At which biaxial strain in the (010) plane does the density of Mg2CdHgTe4 (Cm) reach 4.981 g/cm³, give or take 0.009 g/cm³? Calculations with PBE in Quantum ESPRESSO can answer that. Runs are possible at -1, 0, +1 and +2 %, and at no other settings.

To begin with, a run at +1 % gives 5.034 g/cm³. Physics gives a clear hint here, since stretching a crystal usually lowers its density. As the value so far is too high, the next step is +2 %, which yields 4.976 g/cm³. That is within the tolerance, so the search ends here after two runs. To hit 4.981 g/cm³ exactly, interpolation between the runs points to roughly +1.91 %.